At which pressure does the density of BN (wurtzite) reach 3.522 g/cm³, within 0.004 g/cm³? This is answered with PBEsol calculations in Quantum ESPRESSO. The available settings are limited to 0, 2.5, 5, 7.5 and 10 GPa.

Run 1 at 0 GPa yields 3.502 g/cm³. Current result: too low. Because pressure raises the density, the search moves to 5 GPa. Result: 3.546 g/cm³.

From a straight line through the two latest results, the target is expected near 2.3 GPa. At 2.5 GPa, the nearest setting available, the result is 3.524 g/cm³. The result lies within tolerance. Total: three runs.